The question is at which biaxial strain in the (0001) plane the density of Zn8Se3S5 (P3m1) reaches 4.66 g/cm³, within 0.01 g/cm³. We answer it with PBEsol calculations in VASP. The settings we can actually compute are -2, -1, 0, +1 and +2 %, and no others.

We start at 0 % and get 4.68 g/cm³. The value so far is too high. Since stretching a crystal usually lowers its density, the next setting to try is +2 %, and it gives 4.56 g/cm³.

The runs at 0 % and +2 % enclose the target. A run at +1 %, between them, gives 4.62 g/cm³. The two neighbouring settings 0 % and +1 % give results on either side of 4.66 g/cm³, and both are outside the tolerance. 0 % is the nearer of the two, with 4.68 g/cm³. If we connect the two results with a straight line, it meets 4.66 g/cm³ at about +0.3 %.